Reaching a chosen volume per atom in TiNbN2 (C2/m) by adjusting strain along [010] under uniaxial stress

Our aim is to tune the strain along [010] under uniaxial stress until the volume per atom of TiNbN2 (C2/m) equals 10.194 Å³ within 0.006 Å³, with every step computed using rSCAN in VASP. The settings available for the runs are limited to -1.5, -0.75, 0, +0.75 and +1.5 %.

At 0 %, the initial run gives a value of 10.239 Å³. The result up to this point is too high. It is known that stretching a crystal usually gives it more volume, so the setting has to be shifted accordingly, and with -1.5 % the calculation gives 10.177 Å³. From the last two points, a straight line hits the target at about -1.09 %. Running at -0.75 %, as close as the settings allow, yields 10.208 Å³. No available setting reaches the target. The two neighbouring settings -1.5 % and -0.75 % bracket 10.194 Å³, yet both results miss it by more than the tolerance. Of these, -0.75 % comes closest with 10.208 Å³, and a linear interpolation places the target at about -1.09 %.